We seek the strain along [100] under uniaxial stress that brings the volume per atom of Sc2GaN3 (C2/m) to 10.850 Å³, within 0.010 Å³, using PBE calculations in VASP. Runs can be made only at -3, -2, -1 and 0 %.

At 0 %, the first run gives 10.995 Å³. Result so far: too high. Known relation: stretching a crystal usually gives it more volume. Next setting accordingly: -1 %. Value: 10.939 Å³. A straight line through the last two runs reaches the target at about -2.6 %. The nearest available setting is -3 %, which gives 10.825 Å³. Since the target falls between the results at -3 % and -1 %, the next run is at -2 %, which lies between them. Result: 10.882 Å³. The target 10.850 Å³ falls between the results for -3 % and -2 %, which are adjacent settings. Both miss the tolerance. Closest: -3 %, at 10.825 Å³. A straight line between the two results crosses the target near -2.6 %.